Among 13 crystals that contain oxygen, the aim was to find one with a density of 5.49 g/cm³ within 0.09 g/cm³. The density was calculated for one candidate at a time with rigid-ion Morse in LAMMPS 22 Jul 2025.

The following table gives the mean atomic mass of each candidate, which was available beforehand.

\begin{tabular}{lr}
\hline
candidate & mean atomic mass (u) \\
\hline
ZrSiO4 (Pmmm) & 30.55 \\
CaZn2O3 (P3m1) & 36.47 \\
SiGeSn2O8 (I-4m2) & 38.84 \\
Mg2Zr3TiO10 (Cm) & 33.13 \\
Ge3SnO8 (C2/m) & 38.72 \\
AlFeO3 (R32) & 26.16 \\
MgZr2ZnO6 (Cm) & 36.81 \\
ZrSi3O8 (P2/m) & 25.29 \\
CaZn5O6 (P-4m2) & 38.58 \\
SnO2 (P4\_2/mnm) & 50.24 \\
GeO2 (P6\_222) & 34.88 \\
ZrTiSi2O8 (Immm) & 26.94 \\
Si3GeO8 (Imm2) & 23.74 \\
\hline
\end{tabular}

Candidates were selected using the trend found earlier for crystals that contain oxygen: a higher mean atomic mass mostly came with a higher density.

1. The initial candidate, ZrSi3O8, gave a density of 4.46 g/cm³.
2. Since the value fell short of the target, the next candidate had a higher mean atomic mass. This was Mg2Zr3TiO10 (33.13 u), which gave 4.14 g/cm³.
3. For Mg2Zr3TiO10, the value moved away from the target in spite of the rule of thumb. Other factors besides the mean atomic mass evidently played a role, and further candidates were calculated. As the last result was too low, the search moved to a higher mean atomic mass and took Ge3SnO8 (38.72 u), giving 6.43 g/cm³.
4. Fitting a straight line to the last two points gave a mean atomic mass of roughly 36.43 u for the target. The candidate nearest to this, CaZn2O3 (36.47 u), gave 4.40 g/cm³.
5. According to a linear estimate, the target corresponded to a mean atomic mass of about 37.68 u. The next candidate was MgZr2ZnO6 (36.81 u), which gave 5.52 g/cm³.

This value agreed with the target of 5.49 g/cm³ within the tolerance, and the crystal was taken as the one sought.